Task: among 10 crystals of space group P-6m2, find one with an elastic constant C11 of 78.4 GPa, within 10.0 GPa. Method: PET-OMAD-S. Program: UPET 0.3.1. One candidate per run. Earlier calculations give the mean nearest-neighbour distance of each candidate. The table lists them.

```
candidate   mean nearest-neighbour distance (Å)
TiMo3N4                                   2.125
NbRuCN                                    2.029
Cd3Sn3B2C2                                2.299
Al5Hg                                     2.859
Sc2CuSiN4                                 1.942
La2ZnPtGe2                                2.719
MgTiIn2N4                                 2.073
LaSb2As3                                  2.922
Mg2BrCl3                                  2.441
Ti2IN                                     2.367
```

Earlier results for crystals of space group P-6m2 show a trend. Those with a larger mean nearest-neighbour distance mostly have a lower elastic constant C11. This guides the choice of candidates.

First candidate: NbRuCN. Its elastic constant C11 comes out at 363.3 GPa. Too high. So the next candidate has a larger mean nearest-neighbour distance. This is La2ZnPtGe2, at 2.719 Å. Result: 167.9 GPa. The last result is too high, so the search moves to a larger mean nearest-neighbour distance. LaSb2As3 (2.922 Å) gives 79.3 GPa. It matches 78.4 GPa within the tolerance. The search ends with this crystal.